The aim is to find the pressure that brings the lattice parameter b of La2AuSi3Ge3 (Amm2) to 4.128 Å with a tolerance of 0.004 Å. Calculations are carried out at the PBE level in SIESTA. The search is restricted to the discrete settings 0, 1, 2 and 4 GPa.

At 1 GPa, the first run returns 4.104 Å. The present value is too low. Because pressure usually shortens the lattice parameters, the appropriate next setting is 0 GPa, and this yields 4.125 Å. This value meets the target within the tolerance, and no further calculations are required.